The question is which of 12 crystals of space group P-3m1 reaches a degree of spin polarisation near the Fermi level of 27.39 %, give or take 2.00 %. Each candidate gets its own PBEsol calculation in GPAW. Before any of this, the crystal structures were relaxed using PBE.

The table below gives the mean atomic mass for all candidates, known in advance.

| candidate | mean atomic mass (u) |
|---|---|
| CrAuTe2 | 126 |
| NiCu3Ir2 | 106 |
| Li2CoNiO4 | 24 |
| FeCo5 | 58 |
| FeCo3 | 58 |
| Fe5Ni | 56 |
| NbMnSb2 | 98 |
| Cs2BaTiS4 | 72 |
| VMnAs2 | 64 |
| MnCdTe2 | 106 |
| FePt5 | 172 |
| Cs2MnAuCl6 | 73 |

For crystals of space group P-3m1, a higher mean atomic mass has mostly gone with a lower degree of spin polarisation near the Fermi level in earlier results, so that's a useful guide here. Starting with FeCo3, the result is 57.33 %. The value being too high, the search turns to NiCu3Ir2, which has a higher mean atomic mass (106 u). Its calculated value is 18.51 %. A linear estimate from the last two runs points to a mean atomic mass of around 95 u. So next is NbMnSb2, at 98 u, and the result is 27.78 %. This crystal fits, and the search ends after three runs.